At which biaxial strain in the (001) plane does the volume per atom of BaSrNb2O6 (Fm-3m) come to 13.538 Å³, within 0.030 Å³? We answer this with calculations using PBE in VASP. Only the settings -2.25, -1.5, -0.75 and 0 % were available for the calculations.

At 0 %, the first calculation gives 13.746 Å³. The value so far is too high. Since stretching a crystal usually gives it more volume, the next setting should lie on the side that corrects this, so we try −0.75 %, which gives 13.597 Å³. Still short of the target after a step in the right direction, we move on to −2.25 % and get 13.309 Å³. Since the results at −2.25 % and −0.75 % bracket the target, the next run is at −1.5 %, in between. The result is 13.451 Å³. Neither −1.5 % nor −0.75 % brings the result within the tolerance, although the target of 13.538 Å³ lies between the two, and no setting sits between them. The best we can do is −0.75 %, which gives 13.597 Å³. Drawing a straight line between the two results, the target would be reached at about −1.05 %.